The biaxial strain in the (001) plane at which MgO (rock salt) reaches a desired lattice thermal conductivity at 300 K

At which biaxial strain in the (001) plane does the lattice thermal conductivity at 300 K of MgO (rock salt) reach 37.19 W/(m K), within 1.00 W/(m K)? Calculations with PET-OMAD-S in UPET 0.3.1 answer this. We can compute the crystal only at -2.4, -1.2, 0, +1.2 and +2.4 %.

At 0 %, the calculation returns 46.80 W/(m K). That is too high, and one run does not show which way to go, so we try +1.2 %. It gives 39.74 W/(m K).

Still short of the target, we push on to +2.4 %, which returns 34.04 W/(m K). No setting meets the target. The neighbours +1.2 % and +2.4 % bracket 37.19 W/(m K), but both miss it by more than the tolerance allows. Of the two, +1.2 % comes closest with 39.74 W/(m K), and a straight line between them crosses the target near +1.7 %.